Which of 10 crystals of space group I4/mmm has a volume per atom of 11.96 Å³, within 0.60 Å³? We calculate the volume per atom of one candidate at a time with MACE-MPA-0 in MACE.

We already know the mean atomic mass for all candidates. Here are the values.

| candidate | mean atomic mass (u) |
|---|---|
| Sr2CrO4 | 42 |
| FeRh2Sb | 96 |
| Ta3Cu4 | 114 |
| ZrPt8 | 184 |
| Zr2TiN3 | 45 |
| Sn5Se4O | 93 |
| Fe3Co2 | 57 |
| BaMnSb2 | 109 |
| VPt3 | 159 |
| Nb2CrN3 | 47 |

The search draws on a trend in earlier results for crystals of space group I4/mmm. Those with a higher mean atomic mass mostly show a larger volume per atom.

1. The search starts with Ta3Cu4. Its volume per atom is 14.72 Å³.
2. Too high. We turn to FeRh2Sb, whose mean atomic mass is lower at 96 u, and obtain 15.20 Å³.
3. Here the rule of thumb fails: FeRh2Sb lands further from the target, and the mean atomic mass proves only a rough guide. The search continues. To bring the value down, we try Fe3Co2, with a mean atomic mass of 57 u, which is lower. It returns 11.72 Å³.

The result meets the target of 11.96 Å³, so this crystal is the answer.